To find an effective electron mass of 0.488 mₑ within 0.020 mₑ among 12 crystals that contain thallium, candidates are calculated one at a time with r2SCAN in VASP. Values of minimum direct gap for all candidates, taken from earlier calculations, are as follows.

| candidate | minimum direct gap (eV) |
|---|---|
| TlGeI3 (cubic perovskite) | 0.3 |
| SrTl2PbI6 (C2/m) | 2.9 |
| NaTlS2 (R-3m) | 1.2 |
| LiTl2SbI6 (Fm-3m) | 2.4 |
| CaTlBr3 (cubic perovskite) | 4.2 |
| NaTlSe2 (R-3m) | 0.6 |
| TlSbF8 (Amm2) | 2.2 |
| Ta2NbTl3B2O12 (Amm2) | 2.6 |
| LaTlTe2 (R-3m) | 2.1 |
| TlPbBr3 (Pnma) | 3.2 |
| TlBiSe2 (R-3m) | 0.5 |
| CsScTl2F6 (I4/m) | 4.6 |

The choice uses the trend found earlier for crystals that contain thallium: a larger minimum direct gap mostly comes with a larger effective electron mass.

The search begins with LiTl2SbI6, with an effective electron mass of 0.390 mₑ.

Being too low, the result calls for a larger minimum direct gap. TlPbBr3, with 3.2 eV, gives 0.418 mₑ.

This is too low, so a crystal with a larger minimum direct gap follows: CaTlBr3 (4.2 eV), which gives 0.484 mₑ.

This crystal matches the target of 0.488 mₑ within tolerance and is the one sought, found after three runs.